We looked for a crystal with a defect formation energy of 2.11 eV, give or take 0.20 eV, among 9 point defects in crystals that contain aluminium. Candidates were calculated one by one with SevenNet-l3i5 in SevenNet.

Earlier calculations have already provided the outward shift of the neighbours for all candidates. They are:

| candidate | crystal structure | defect | mean outward shift of neighbours (Å) |
|---|---|---|---|
| NbAlPb2O6 | P4/mmm | O vacancy (next to 1 Al and 1 Nb), cell of 29 atoms | 0.14 |
| LaYAl2O6 | R32 | Y-on-La antisite, cell of 40 atoms | -0.10 |
| AlB4PN4 | R3m | N vacancy (site 1 of 4), cell of 39 atoms | 0.06 |
| Ti3Al2Mo3C4 | P3m1 | Ti vacancy (site 1 of 3), cell of 47 atoms | 0.09 |
| Sc2AlInO6 | R3 | Al vacancy, cell of 39 atoms | 0.26 |
| YSc3AlN5 | R3m | N vacancy (site 5 of 5), cell of 29 atoms | 0.15 |
| V3Al | Pm-3n | V vacancy, cell of 31 atoms | 0.04 |
| Sc2AlInN4 | Cm | Sc-on-Al antisite, cell of 32 atoms | 0.10 |
| AlGa2As3 | P3m1 | Al-on-Ga antisite (site 2 of 2), cell of 24 atoms | -0.01 |

The choice is guided by earlier results for point defects in crystals that contain aluminium, where the defect formation energy is mostly higher when the outward shift of the neighbours is larger. A first calculation for the Al vacancy in Sc2AlInO6 gives a defect formation energy of 10.64 eV. The result is above the target, so the next candidate should have a smaller outward shift of the neighbours. The V vacancy in V3Al, with 0.04 Å, comes out at 1.98 eV. This is the crystal the search was after, found after two runs.